Using UPET with PET-OMat-S, we search for the strain along [11-20] under uniaxial stress that gives AlGa6As4P3 (R3m) a mean nearest-neighbour distance of 2.4122 Å, accepting any result within 0.0007 Å of this value. Runs are available at -3, -1.5, 0, +1.5 and +3 % and at no other setting.

A first calculation at 0 % gives a value of 2.4257 Å. As the current result is too high and stretching a crystal usually moves its atoms apart, the search continues on the side this indicates, with −3 %. That run gives 2.4123 Å. After two runs, the setting −3 % gives 2.4123 Å and so meets the target of 2.4122 Å.